The density of TaWS4 (P-6m2) should come to 7.615 g/cm³, within 0.010 g/cm³. The question is which biaxial strain in the (0001) plane achieves this. Runs with PBE+D3(BJ) in VASP are used to find out. Only -1, -0.5, 0, +0.5 and +1 % can be used. Other settings are not available for runs.

The search starts at 0 %. The result is 7.543 g/cm³. So far the result is too low. Since stretching a crystal usually lowers its density, the search moves to −0.5 %. That run gives 7.616 g/cm³. The result meets the target of 7.615 g/cm³ within the tolerance. The search stops after two runs. Interpolation between the runs puts exactly 7.615 g/cm³ at about −0.493 %.